Finding the share of S replaced by Se at which SiS2 (CdI2 type) reaches a chosen mean nearest-neighbour distance

The aim here is a mean nearest-neighbour distance of 2.3272 Å for SiS2 (CdI2 type), accurate to 0.0080 Å, and the setting to vary is the share of S replaced by Se. All runs use r2SCAN+D3(BJ) in the unnamed plane-wave code. We should keep in mind that runs can only be made at the following settings: 0, 25, 50, 87.5 and 100 %.

At 50 %, the starting point, the result is 2.3569 Å.

That is too high, and from one run we cannot tell which way to go. So we try 0 % as well, which gives 2.3007 Å.

Treating the last two runs as lying on a straight line, the target falls at about 24 %. At 25 %, the nearest available setting, we find 2.3294 Å.

That meets the tolerance, and we can stop after three runs.